Finding the pressure that gives BeS (P6_422) the wanted density

At what pressure does BeS (P6_422) reach a density of 2.64 g/cm³, within 0.01 g/cm³? To find out, I run calculations with PBEsol in the unnamed code. Runs are possible only at the following settings: 0, 0.3, 0.7, 1.5, 7.5 and 10 GPa.

First run: at 0 GPa, the value is 2.60 g/cm³. So far the result is too low. It is known that pressure raises the density. That points to 1.5 GPa as the next setting, and it gives 2.64 g/cm³. This lies within the tolerance of the target, so the search ends here.